Of 12 crystals of 5 elements, which reaches a formation energy of -0.73 eV/atom (tolerance 0.09 eV/atom)? Each candidate is calculated in turn with PBEsol in VASP. Candidates and their mean nearest-neighbour distance from prior calculations:

| candidate | structure | mean nearest-neighbour distance (Å) |
|---|---|---|
| NiPd3Pt2Si2Ge | Pm | 2.4048 |
| LuAl2CNO | R-3m | 1.9886 |
| Zr2HfMoC2N2 | Pm | 2.2394 |
| AlIn3SbAsP2 | Cm | 2.5100 |
| Al2In4AsPN4 | Cm | 2.0884 |
| Al4In4Bi4As3P | Imm2 | 2.5833 |
| KLaSnBiO6 | F-43m | 2.2297 |
| CaHf2ZnO4F4 | Cm | 2.0989 |
| Ba4TaNbRu2O12 | I4/mmm | 2.1463 |
| Zn2Hg2P2BrCl | P3m1 | 2.4448 |
| Pt2Sn2Te2Se3S3 | Pm | 2.5098 |
| HfNbVIrO8 | Pmmm | 1.9786 |

Earlier results for crystals of 5 elements show that a larger mean nearest-neighbour distance mostly goes with a higher formation energy. This guides the choice of the next candidate.

For Pt2Sn2Te2Se3S3, calculated first, the result is -0.36 eV/atom.

Since the value is above the target, Zn2Hg2P2BrCl follows, with its smaller mean nearest-neighbour distance of 2.4448 Å. It gives -0.29 eV/atom.

Against the rule of thumb, Zn2Hg2P2BrCl lands further from the target. The mean nearest-neighbour distance alone does not decide the result. A smaller mean nearest-neighbour distance should lower the result. Candidate Zr2HfMoC2N2 (2.2394 Å) gives -0.78 eV/atom.

This crystal is the one sought. Search complete.